The aim is to find the thickness of a hydrogen-capped film with (10-11) faces at which the band gap of Ge (P6_3/mmc) reaches 0.86 eV, within 0.03 eV. Calculations with PBE in GPAW are used to answer this. Only the settings 7.8, 10.9, 14 and 17.1 Å were available for the runs.

We start at 17.1 Å, where the calculation yields 0.33 eV. The opening run sat at one end of the available settings, and the value it produced was too low. The remaining candidates all lie on one side, so 14 Å comes next. Its result is 0.49 eV. The direction was correct, but the step fell short. Continuing to 10.9 Å gives 0.65 eV. The last step brought the value closer but not far enough, so 7.8 Å is tried next, with a result of 0.88 eV. That value is close enough to the target of 0.86 eV, and no further runs are needed.